The aim is to find the biaxial strain in the (0001) plane at which the volume per atom of GaN (wurtzite) reaches 11.505 Å³, within 0.030 Å³. Calculations with PBE in the unnamed code answer this. Calculations could be carried out at -1.5, -0.75, 0, +0.75 and +1.5 % and at no other settings.

The starting point is 0 %. It gives 11.758 Å³.
The value obtained so far is too high. Since stretching a crystal usually gives it more volume, the search moves to −0.75 %. This run gives 11.622 Å³.
By a linear estimate, the target lies at roughly −1.40 %. The run is made at −1.5 %, the nearest available setting. It returns 11.486 Å³.
The result falls within the tolerance. In total, the search took three runs.